This search covers 13 crystals of space group R3m that contain sulfur. The target is a minimum direct gap of 0.654 eV, within 0.060 eV. We run PBE in VASP 6.6.1 for one candidate at a time. Here is the formation energy for each candidate, taken from earlier calculations.

```
candidate  formation energy (eV/atom)
NaBS2                          −0.303
LiInS2                         −0.859
BaCdSO                         −1.442
KYTeS                          −1.624
ScAgS2                         −1.224
KScTeS                         −1.468
MgZn3CdS5                      −0.871
Mg4TeSeS2                      −1.199
Pb7SeS6                        −0.389
BaPbSO                         −1.488
Cd5Se4S                        −0.620
AgBS2                           0.044
Mg4CdS5                        −1.258
```

This rule holds for crystals of space group R3m that contain sulfur in earlier results: if the formation energy is higher, the minimum direct gap is mostly smaller. It guides the search.

1. The search begins with Mg4TeSeS2, which gives 1.343 eV.
2. The result is too high. Next comes a crystal with a higher formation energy. We take Cd5Se4S (−0.620 eV/atom) and get 0.516 eV.
3. A straight line through the last two results reaches the target at a formation energy of about −0.717 eV/atom. The nearest remaining candidate is LiInS2, with −0.859 eV/atom. We get 0.685 eV.

The search ends here, after three runs. This is the crystal we looked for.